Crystals of space group Pmm2 that contain iodine: search by lattice parameter a

Target: lattice parameter a = 4.0599 Å ± 0.0400 Å. Candidates: 11 crystals of space group Pmm2 that contain iodine. Method: LDA in SIESTA, one candidate per run.

The mean atomic mass of each candidate, known beforehand, is given in the table.

```
candidate  mean atomic mass (u)
ZnHgPI                    106.0
MgPbI2O2                   86.2
CaMgAsI                    66.6
MgSiI2O2                   56.4
ZrTiI2N2                   70.2
SrCaAsI                    82.4
MgGeI2O2                   63.8
SrCaPI                     71.4
MgSnI2O2                   71.5
CdHg3I8                   144.1
Ti2IBrN2                   55.1
```

In earlier results for crystals of space group Pmm2 that contain iodine, the lattice parameter a mostly rises with the mean atomic mass: a higher mean atomic mass goes with a larger lattice parameter a. The candidates are chosen accordingly. The first candidate is MgSnI2O2, with a lattice parameter a of 3.6763 Å. The result falls short of the target. The next candidate has a higher mean atomic mass: MgPbI2O2 (86.2 u), giving 3.7243 Å. Too low. Next: ZnHgPI, with a higher mean atomic mass (106.0 u). Result: 4.0639 Å. This crystal is the one sought, and the search ends after three runs.